Here we search for the biaxial strain in the (001) plane that brings the volume per atom of Fe5Ni3 (C222) to 11.055 Å³, to within 0.020 Å³. Each trial is a calculation with PBEsol in VASP. Only -1, 0, +1 and +2 % are available as settings for the runs, and any answer must be chosen from among them.

Our first calculation, at 0 %, yields 10.922 Å³. With a value that is too low, we can use what physics tells us to pick the next setting. In this case stretching a crystal usually gives it more volume, which points toward +2 %, and that setting gives 11.209 Å³. A linear estimate from the last two runs points to roughly +0.9 %. The nearest setting we can use is +1 %, which gives 11.063 Å³. The result lies within the tolerance, which means the search is finished. Reaching 11.055 Å³ took three runs.